## Matching a required net spin moment per atom within a set of crystals of space group P4/mmm

This record covers a search among 16 crystals of space group P4/mmm for a net spin moment per atom of 0.5 μB within 0.1 μB. The net spin moment per atom of each candidate was calculated individually, using PBE in GPAW.

Earlier calculations had given the following values of density of states near the Fermi level for the candidates.

| candidate | DOS within 0.2 eV of the Fermi level (states/eV per atom) |
|---|---|
| Fe3Pt2 | 0.71 |
| Al2CoRh | 0.33 |
| AlNiBi2O6 | 0.10 |
| MnFe6Pt | 0.92 |
| MnNi2Mo | 0.85 |
| Ba2MnCrO6 | 0.46 |
| RuSnPb2O6 | 0.34 |
| Ti2AlCu | 1.03 |
| VMoN2 | 0.83 |
| Co2Cu | 1.45 |
| Fe5Pt | 0.91 |
| ZrCrN2 | 0.36 |
| MnFe2Ni3 | 1.04 |
| CoCu2Sn | 0.66 |
| LaMn2Ge2C | 0.65 |
| Ba2MnCoO6 | 0.62 |

The candidates were ordered using a trend found in earlier results for crystals of space group P4/mmm: those with a higher density of states near the Fermi level mostly had a larger net spin moment per atom.

Fe5Pt was calculated first. Its net spin moment per atom came out at 2.3 μB.

To bring the value down, a lower density of states near the Fermi level was needed. AlNiBi2O6, at 0.10 states/eV per atom, was calculated and returned 0.0 μB.

Drawing a straight line through the last two points gave a density of states near the Fermi level of about 0.28 states/eV per atom. Al2CoRh, with 0.33 states/eV per atom, was nearest among those left and yielded 0.1 μB.

With the result too low, the search moved to a higher density of states near the Fermi level: Ba2MnCoO6 (0.62 states/eV per atom), which gave 0.6 μB.

This crystal matched the requirement, and the search ended after four runs.